Which biaxial strain in the (001) plane brings the density of Al3Cu3Ru4 (Cm) to 8.62 g/cm³? We accept results within 0.01 g/cm³. Each run is done with VASP at the r2SCAN level. Runs can be done at -0.8, 0, +0.8 and +1.6 % and nowhere else. Any answer has to come from one of these settings.

Run 1 is at 0 % and gives 8.58 g/cm³. The last result is too low. The relevant physics is that stretching a crystal usually lowers its density. −0.8 % lies on the side this suggests. Its result is 8.63 g/cm³. We have our setting. −0.8 % yields 8.63 g/cm³, within range of 8.62 g/cm³, after two runs.